# Minimum direct gap of SnSeS (Imma) as a function of thickness of a film with (110) faces

Calculations with revPBE+D3(BJ) in SIESTA are used to find the thickness of a film with (110) faces at which SnSeS (Imma) has a minimum direct gap of 0.541 eV, within 0.030 eV. The calculations were performed on structures relaxed in advance with PBEsol. Runs are possible only at the following settings: 5.3, 8, 10.6 and 13.3 Å.

The first run, at 8 Å, gives 0.796 eV.

The value exceeds the target. Since the direction is not known from a single run, a second run is made at 5.3 Å, giving 1.208 eV.

The last step went the wrong way, so 13.3 Å, on the other side, is run next. It gives 0.544 eV.

With this, 0.541 eV is reached within the tolerance, and no further setting is tried.